We want the mean nearest-neighbour distance of ZrHfO4 (Pc) to be 2.052 Å, within 0.001 Å, and vary the biaxial strain in the (001) plane to get there. The calculations use PBE in VASP. The available settings are -2.4, -1.6, -0.8 and 0 %. Runs at other values are not possible.

Run 1 is at 0 %. It gives 2.072 Å. So far the result is too high. From physics we know that stretching a crystal usually moves its atoms apart. Following that, the next run is at −0.8 %, which gives 2.065 Å. A straight line through the last two runs reaches the target at about −2.29 %. The nearest available setting is −2.4 %, which gives 2.052 Å. This is within the tolerance, so the search stops here.